Question: which biaxial strain in the (100) plane gives Cu3AuSn4 (C2/m) a density of 9.13 g/cm³, within 0.02 g/cm³? It is answered by runs with r2SCAN in VASP 6.6.1. The setting must be one of -2.4, -1.6, -0.8 and 0 %, as no other runs are possible.

The first run, at 0 %, gives 9.08 g/cm³. The value so far is too low. Since stretching a crystal usually lowers its density, the next setting is -1.6 %, which gives 9.27 g/cm³.

The runs at -1.6 % and 0 % bracket the target. A run at -0.8 %, between them, gives 9.17 g/cm³. Final answer: none of the settings works. The results for -0.8 % and 0 %, two neighbouring settings, bracket the target of 9.13 g/cm³, but both lie outside the tolerance. The best is -0.8 %, with 9.17 g/cm³. Linear interpolation reaches the target at roughly -0.44 %.